Locating a wanted bulk modulus among crystals that contain aluminium

The task is to find, among 10 crystals that contain aluminium, a crystal whose bulk modulus lies within 6.00 GPa of 65.60 GPa. Candidates are calculated one after the other with PBE in SIESTA 5.4.2.

Earlier calculations provide the volume per atom for every candidate, as listed in the table.

```
candidate,structure,volume per atom (Å³)
Sc2AlInO6,R3,11.5
AlP,zinc blende,21.2
AlAs,zinc blende,23.9
AlN,zinc blende,10.7
TaAlRu2,Heusler,14.8
ZrAl2Cu,P4/nmm,16.8
Al3As2P,I-4m2,22.9
GaAlN2,P-4m2,11.3
AlSb,zinc blende,30.6
AlIn,P4/mmm,22.2
```

Since earlier results for crystals that contain aluminium show that those with a larger volume per atom mostly have a lower bulk modulus, the volume per atom of each candidate offered a guide to where its bulk modulus would lie.

For the first candidate, TaAlRu2, the calculated bulk modulus is 244.96 GPa.

The result lies above the target. The next candidate therefore has a larger volume per atom: AlSb, at 30.6 Å³, which gives 48.98 GPa.

This is below the target, and AlAs is chosen next for its smaller volume per atom of 23.9 Å³. It yields 66.40 GPa.

This is the crystal sought, since its result meets the target of 65.60 GPa.